The goal: among 13 crystals that contain indium, find a band gap of 4.56 eV. Within 0.20 eV is fine. The band gap comes from r2SCAN, run in VASP 6.6.1, candidate by candidate.

What we know going in is the mean atomic mass of every candidate:

| candidate | mean atomic mass (u) |
|---|---|
| GaInAu2S4 (I-4) | 88.3 |
| Al2InBi2As (Cm) | 110.3 |
| Al7InN8 (Cmmm) | 26.0 |
| Al3InSb2As2 (Cmm2) | 73.6 |
| AlIn2BP4 (Cm) | 48.9 |
| AlIn3SbP3 (Pmm2) | 73.3 |
| AlIn2As2P (I-4m2) | 72.9 |
| Al2In4SbN5 (Cm) | 58.8 |
| InAuPd2 (Heusler) | 131.2 |
| VInO4 (Cmcm) | 38.3 |
| Ba2NbInO6 (Fm-3m) | 57.8 |
| In5Bi3 (I4/mcm) | 150.1 |
| Al3InO6 (Pm) | 29.2 |

Earlier results for crystals that contain indium show a pattern. Those with a higher mean atomic mass mostly have a smaller band gap. We use that to pick the next candidate. For Al3InO6, the band gap is 2.36 eV. That's our starting point. That's below the target. We go for a lower mean atomic mass: Al7InN8, with 26.0 u. Result: 4.43 eV. This crystal fits. The search ends here.